# Which of the films that contain boron reaches the wanted electron affinity

This section follows a search through 10 films that contain boron for an electron affinity of 3.95 eV, with a tolerance of 0.04 eV, where each candidate was calculated in turn with LDA in SIESTA. Before these calculations, all structures were relaxed with PBEsol.

The following table gathers the band gap of the candidates, taken from earlier calculations.

```
candidate      crystal structure    film  band gap (eV)
B2SbAs(11-20)                R3m   3.5 Å          1.116
AlBAsN(11-20)                R3m   9.8 Å          0.699
AlBPN(010)                    Cm   7.7 Å          0.335
InBAs2(11-20)                R3m   7.6 Å          0.480
AlBN2(010)                    Cm   4.1 Å          1.169
InBSbN(11-20)                R3m   3.6 Å          1.339
InB2P3(100)                 Imm2   3.4 Å          1.551
AlB3N4(11-20)               P3m1   5.4 Å          2.404
NaBH4(001)              P4_2/nmc  11.6 Å          5.902
GaBP2(11-20)                P3m1   7.0 Å          0.904
```

The choice of candidates was guided by a trend seen earlier for films that contain boron: where the band gap is larger, the electron affinity is mostly smaller.

The first candidate is InBSbN(11-20), whose electron affinity comes out as 3.56 eV. The value is too low, which points to a crystal with a smaller band gap, and AlBAsN(11-20), whose band gap is 0.699 eV, yields 4.18 eV. From a straight line through the last two results, the target should lie at a band gap of about 0.936 eV. Among the remaining crystals, GaBP2(11-20), at 0.904 eV, is closest and gives 4.40 eV. The result for GaBP2(11-20) moved away from the target, against the rule of thumb, so the band gap is evidently not all that counts. The search goes on. To bring the value down, the search moves to a larger band gap and takes AlBN2(010) (1.169 eV), which gives 3.95 eV. This is the crystal the search was looking for, so no further candidates were examined.